Using PBE in VASP, we look for the biaxial strain in the (110) plane that brings the density of HfO2 (P4_2/nmc) to 10.145 g/cm³, within 0.040 g/cm³. Now, runs can be done at -1.5, 0, +1.5 and +3 %, but not at any other setting.

We start at 0 %, which gives 10.381 g/cm³. What we have so far is too high. Physics helps here: stretching a crystal usually lowers its density. Following that, the next setting is +3 %, and it gives 9.900 g/cm³.

From the last two runs, a straight line suggests about +1.5 %. So +1.5 % is next, being the nearest we have, and it comes out at 10.133 g/cm³. That result is within the tolerance, and the search ends.

Here are all of those runs again, listed in the order we did them.

| strain (%) | density (g/cm³) |
|---|---|
| 0 | 10.381 |
| 3 | 9.900 |
| 1.5 | 10.133 |